Of 10 crystals of space group P31m, I want the one whose bulk modulus is 185.6 GPa, within 5.0 GPa. Calculations with GFN1-xTB in tblite are done for one candidate at a time.

The mean nearest-neighbour distance of each candidate is known from earlier calculations and is listed below.

| candidate | mean nearest-neighbour distance (Å) |
|---|---|
| Si6Ge5Sn | 2.46 |
| B6P5N | 1.82 |
| B6PN5 | 1.62 |
| SiGe8Sn3 | 2.51 |
| Si3Ge2PbC6 | 1.96 |
| TaSi5C6 | 1.95 |
| Al5InP6 | 2.41 |
| SiGe6Sn5 | 2.54 |
| Ga5InAs3P3 | 2.45 |
| ScIn5N6 | 2.07 |

Among crystals of space group P31m, the mean nearest-neighbour distance and the bulk modulus have mostly moved in opposite directions in earlier results: where the mean nearest-neighbour distance is larger, the bulk modulus is usually lower. The search uses this as a guide.

The first candidate is Si6Ge5Sn, and its bulk modulus comes out as 77.2 GPa.

The value falls short, so I move to ScIn5N6, where the mean nearest-neighbour distance is smaller (2.07 Å). It gives 80.1 GPa.

Too low, so I pick B6PN5, whose mean nearest-neighbour distance is smaller at 1.62 Å. Its result is 320.5 GPa.

A linear estimate from the last two results gives a mean nearest-neighbour distance of about 1.87 Å. The closest remaining candidate is B6P5N (1.82 Å). Its result is 186.8 GPa.

This is the crystal that was looked for, so the search ends here.